Which of 11 germanium vacancies in crystals that contain germanium has a defect formation energy of 3.15 eV, within 0.10 eV? The defect formation energy is calculated for one candidate at a time with PBEsol in GPAW 26.7.0.

Below is the outward shift of the neighbours for every candidate. These values were calculated earlier.

| candidate | crystal structure | defect | mean outward shift of neighbours (Å) |
|---|---|---|---|
| Ge4Sn | Imm2 | Ge vacancy (site 5 of 5), cell of 29 atoms | -0.48 |
| Nb2Mo2Si5Ge3 | Amm2 | Ge vacancy (site 3 of 3), cell of 35 atoms | -0.01 |
| Mo3Ge | Pm-3n | Ge vacancy, cell of 31 atoms | -0.05 |
| SiGe2Pb | P-4m2 | Ge vacancy, cell of 31 atoms | -0.41 |
| Si7Ge3Sn2 | P3m1 | Ge vacancy (site 1 of 3), cell of 35 atoms | -0.37 |
| ZnGeN2 | R3m | Ge vacancy, −0.8% biaxial strain in the (0001) plane, cell of 27 atoms | 0.26 |
| SiGe4 | C2/m | Ge vacancy (site 2 of 4), cell of 29 atoms | -0.58 |
| Si5Ge4Sn3C4 | P3m1 | Ge vacancy (site 4 of 4), cell of 47 atoms | -0.36 |
| Ge7C | P-3m1 | Ge vacancy (site 5 of 7), cell of 47 atoms | -0.47 |
| SiGeO4 | P-42_1m | Ge vacancy, cell of 23 atoms | 0.08 |
| Si5Ge6Sn | Cm | Ge vacancy (site 4 of 6), cell of 35 atoms | -0.61 |

Earlier data on germanium vacancies in crystals that contain germanium link the outward shift of the neighbours to the defect formation energy. A larger outward shift of the neighbours there mostly means a higher defect formation energy. This directs the search.

The first candidate is the Ge vacancy in SiGe2Pb. Its defect formation energy comes out at 1.12 eV. The result is below the target. The next candidate should have a larger outward shift of the neighbours. The Ge vacancy in Si5Ge4Sn3C4, at -0.36 Å, gives -1.65 eV. The Ge vacancy in Si5Ge4Sn3C4 did not behave as the rule of thumb expects. Its result went further from the target. So the outward shift of the neighbours alone does not decide. Since the value fell short of the target, the Ge vacancy in SiGeO4, with a larger outward shift of the neighbours of 0.08 Å, was calculated next, yielding 11.09 eV. Too high. The Ge vacancy in Mo3Ge is chosen next for its smaller outward shift of the neighbours of -0.05 Å. The result is 3.18 eV. That is close enough to 3.15 eV. This crystal is the one looked for.